Among 12 crystals that contain aluminium, we seek one with a longitudinal speed of sound of 4.9 km/s, allowing a deviation of 0.1 km/s. Each candidate is calculated separately with PET-MAD-S 1.6, using UPET. Each candidate's mean atomic mass was already known, and these values are collected below.

| candidate | mean atomic mass (u) |
|---|---|
| AlGaIn2Sb4 (Pmm2) | 101.67 |
| TaAl3 (I4/mmm) | 65.47 |
| Al3Sb2As (Imm2) | 66.56 |
| AlIr7 (Fm-3m) | 171.57 |
| AlGa2InS6 (R3) | 47.36 |
| Al2GaSb3 (I-4m2) | 81.49 |
| AlGaTlP3 (Imm2) | 65.67 |
| Al6As3P2N (Cm) | 38.55 |
| Mg5AlIn (C2/m) | 37.62 |
| ScAlN2 (P-4m2) | 24.99 |
| AlGa3In4N8 (P-4) | 50.47 |
| AlGaIn2S6 (R3) | 51.87 |

For crystals that contain aluminium, earlier results show that the mean atomic mass and the longitudinal speed of sound mostly move in opposite directions, with a higher mean atomic mass usually meaning a lower longitudinal speed of sound. This pattern guided which candidates were tried. The first candidate is AlGaIn2S6, which gives 5.3 km/s. The result is too high. A crystal with a higher mean atomic mass is chosen next, namely TaAl3, with 65.47 u, and the calculation gives 6.2 km/s. Contrary to the rule of thumb, TaAl3 took the value further from the target. The mean atomic mass evidently does not decide the outcome by itself, and the search goes on. Since the value lies above the target, the search moves to a higher mean atomic mass and takes Al2GaSb3 (81.49 u), which yields 4.3 km/s. Drawing a straight line through the two most recent results places the target near a mean atomic mass of 76.43 u. The nearest remaining candidate is Al3Sb2As (66.56 u), which yields 4.9 km/s. That result matches the target of 4.9 km/s, so this crystal is the one that was sought.